**Tuning the lattice parameter c of CoRh (R-3m) by varying the pressure**

The aim was a lattice parameter c of 12.43 Å for CoRh (R-3m), within 0.01 Å, by varying the pressure. Calculations used PBEsol in VASP 6.6.1. Only 0, 1.5, 3 and 4.5 GPa are available as settings for the runs.

Starting at 0 GPa, we obtain 12.48 Å. The current result is too high. Because pressure usually shortens the lattice parameters, the search moved to 3 GPa, which gave 12.42 Å. This lies within the tolerance, which ends the search after two runs.